Matching a target maximum atomic spin moment within crystals that contain palladium

We are looking for a crystal among 14 crystals that contain palladium with a maximum atomic spin moment of 2.959 μB, give or take 0.090 μB. Each candidate is calculated in turn with PBEsol+SOC in VASP. The crystal structures had been relaxed with PBEsol before these calculations.

The table below lists the density of states near the Fermi level for each candidate, as found in earlier calculations.

```
candidate    structure  DOS within 0.2 eV of the Fermi level (states/eV per atom)
Co6NiPd           Pmm2                                                       0.97
VPd3            I4/mmm                                                       0.84
MnInPd2        Heusler                                                       0.47
Fe2Ni3Pd3           Pm                                                       1.05
CoPd              Pmma                                                       1.10
CoCuPdPt          Pmmm                                                       1.34
Mn4Co3Pd        P4/mmm                                                       0.78
CoPd              R-3m                                                       1.09
CoPdPtRu          Pmmm                                                       1.51
FeCoPdPt          Pmmm                                                       0.75
FeCo2Pd         P4/mmm                                                       0.91
Co6PdRu           Pmm2                                                       1.13
Mn2PdPt           Pmmm                                                       0.49
Fe2Ni2Pd5Si     P4/mmm                                                       1.07
```

To choose among the candidates, we lean on earlier results for crystals that contain palladium. In those, a higher density of states near the Fermi level mostly came with a smaller maximum atomic spin moment.

1. The first candidate is VPd3, and its maximum atomic spin moment comes out as 0.356 μB.
2. Since that falls short, we go for a lower density of states near the Fermi level. MnInPd2, with a density of states near the Fermi level of 0.47 states/eV per atom, gives 3.863 μB.
3. A linear estimate from the last two results points to a density of states near the Fermi level of roughly 0.57 states/eV per atom. The closest remaining candidate is Mn2PdPt, at 0.49 states/eV per atom, which gives 3.810 μB.
4. That is too high. The next candidate, FeCoPdPt, has a higher density of states near the Fermi level (0.75 states/eV per atom) and gives 2.970 μB.

So this crystal matches within the tolerance, and the search stops here.